For CoNiW2 (Pmmm), we look for the biaxial strain in the (001) plane that gives a Fermi velocity of 3.59 ×10⁵ m/s, to within 0.01 ×10⁵ m/s. Each run is a revTPSS calculation in VASP. Before these calculations, the structures were relaxed with a different method, PBE. Only the settings 0, +0.75, +1.5 and +2.25 % are open to calculation, and no values in between can be tried.

Our first calculation is made at +0.75 %. It gives 3.68 ×10⁵ m/s. Too high, then. One point says nothing about direction, so we add a run at +1.5 % and obtain 3.63 ×10⁵ m/s. Drawing a straight line through the last two results, we expect the target at roughly +2.10 %. We run at +2.25 %, the closest available setting, and obtain 3.59 ×10⁵ m/s. This result lies within the tolerance, which completes the search.

The following table summarizes each run described so far, keeping the order in which they were made.

| strain (%) | mean Fermi velocity (×10⁵ m/s) |
|---|---|
| 0.75 | 3.68 |
| 1.5 | 3.63 |
| 2.25 | 3.59 |